Matching a wanted band gap among crystals that contain phosphorus

Using HSE06@PBE in GPAW 26.7.0, we calculate the band gap of 9 crystals that contain phosphorus one by one until one reaches 1.963 eV within 0.040 eV. Relaxation of the structures was done earlier, with r2SCAN.

The candidates and their known mean atomic masses are listed below.

\begin{tabular}{lrr}
\hline
candidate & structure & mean atomic mass (u) \\
\hline
Ga3As2P & Imm2 & 65.00 \\
K4MgAsP & R3m & 40.94 \\
Cs4CdAsP & R3m & 107.14 \\
Al3Ga2P5 & Cm & 37.53 \\
In3AsP2 & Pmn2\_1 & 80.22 \\
MgGeAsP & I2\_12\_12\_1 & 50.71 \\
Ga2In2AsP3 & Pm & 67.12 \\
SiGeP2O & P2\_1 & 35.73 \\
Al4Sb3P & Pmm2 & 63.02 \\
\hline
\end{tabular}

Among crystals that contain phosphorus, a higher mean atomic mass has mostly gone with a smaller band gap in earlier results, and the choice follows this.

1. Ga2In2AsP3 comes first and gives 0.959 eV.
2. Below target. The next candidate, SiGeP2O, has a lower mean atomic mass of 35.73 u and gives 1.958 eV.

The target of 1.963 eV is met, and the search ends with this crystal.